Target: a mean nearest-neighbour distance of 2.5141 Å for Mo2TeSe2S (Cm), with a tolerance of 0.0008 Å. The setting to vary is the pressure, and the calculations use PBE+D3(BJ) in VASP 6.6.1. We can only run the calculations at 0, 1, 2 and 4 GPa.

Run one is at 0 GPa. It gives 2.5198 Å.
The value so far is too high. Since pressure usually brings the atoms closer together, we move to 1 GPa, which gives 2.5156 Å.
The step helped but was too small. A run further along, at 4 GPa, gives 2.5042 Å.
With 1 GPa and 4 GPa on either side of the target, we try 2 GPa in between and get 2.5117 Å.
No setting meets the tolerance. The target 2.5141 Å falls between 1 GPa and 2 GPa, two neighbouring settings, and the closer of the two is 1 GPa at 2.5156 Å. Interpolating linearly between them gives about 1.4 GPa.